Selecting one of the antimony-doped crystals by its substitution energy

Target: a substitution energy of 3.119 eV, within 0.100 eV, among 9 antimony-doped crystals. Method: SevenNet-0 in SevenNet, one candidate per run. Earlier calculations give the distance to the site's neighbours for every candidate, as the following table shows.

```
candidate  crystal structure                      defect  mean distance to neighbours (Å)
ZrTiO4                  C2/m  Sb-doped, cell of 36 atoms                           2.0292
ZnGa2O4               spinel  Sb-doped, cell of 28 atoms                           2.1498
Cd6Se5S                   R3  Sb-doped, cell of 24 atoms                           2.8121
Sn4SeS7                  R3m  Sb-doped, cell of 24 atoms                           2.6024
Si2GeN4               P2_1/m  Sb-doped, cell of 28 atoms                           1.9953
MgPt5P                P4/mmm  Sb-doped, cell of 28 atoms                           2.6190
In3AsP2                I-4m2  Sb-doped, cell of 30 atoms                           2.7964
AgBiTe2                 R-3m  Sb-doped, cell of 28 atoms                           3.0485
Ti3Ta2Si3               Ama2  Sb-doped, cell of 32 atoms                           2.8583
```

In earlier results for antimony-doped crystals, those with a larger distance to the site's neighbours mostly had a lower substitution energy. This trend is used to decide which candidate to try next.

Starting with Sb-doped ZrTiO4, the calculated substitution energy is 5.326 eV. Since the value is too high, the next crystal should have a larger distance to the site's neighbours. The choice is Sb-doped Sn4SeS7, at 2.6024 Å, and it yields 0.731 eV. The result lies below the target, which points to a smaller distance to the site's neighbours. The next candidate is Sb-doped ZnGa2O4, with 2.1498 Å, and it gives 3.065 eV. That is within the tolerance, so this is the crystal the search was meant to find.